To find a formation energy of -0.348 eV/atom, within 0.030 eV/atom, among 12 crystals of space group P3m1 that contain sulfur, we calculate the formation energy of single candidates in turn, with MACE-MPA-0+D3(BJ) in MACE. The volume per atom of each candidate is known from earlier calculations and is listed below.

| candidate | volume per atom (Å³) |
|---|---|
| Al8Te3Se3S2 | 26.040 |
| MgZn2S3 | 20.468 |
| Zn5CdSe2S4 | 21.462 |
| Ga8Te3Se3S2 | 25.891 |
| In8Te3Se3S2 | 31.346 |
| In2Se2S | 24.887 |
| Mg3SeS2 | 23.712 |
| W2Mo2SeS7 | 18.116 |
| MgZnSeS | 22.641 |
| ZnS | 19.499 |
| BeCdSeS | 20.980 |
| GaTlSeS | 26.255 |

To choose the next candidate, we use a trend seen in earlier results for crystals of space group P3m1 that contain sulfur: where the volume per atom is larger, the formation energy is mostly higher as well. The search opens with ZnS. Its formation energy is -0.871 eV/atom. Since we are below the target, we choose a crystal with a larger volume per atom. Ga8Te3Se3S2, at 25.891 Å³, gives -0.492 eV/atom. Too low, then, and so the next candidate should have a larger volume per atom. We take GaTlSeS (26.255 Å³) and find -0.365 eV/atom. That is close enough to the target of -0.348 eV/atom, so this crystal is our answer.